Question: at which biaxial strain in the (100) plane does the strain normal to the plane of GaAlN2 (Cm) reach -0.626 %, within 0.100 %? Answered by calculations with PET-OMat-S in UPET. Only the following settings are open for runs: -2, -1, +1 and +2 %.

Starting at -2 %, the result is 1.363 %. With the value too high, -1 % is taken next, since a crystal that is stretched in a plane usually gets thinner across it. Obtained: 0.664 %.

A straight line through the last two runs reaches the target at about +0.8 %. Nearest available setting +1 %: -0.652 %. That meets the target -0.626 % within tolerance. Search stopped after three runs.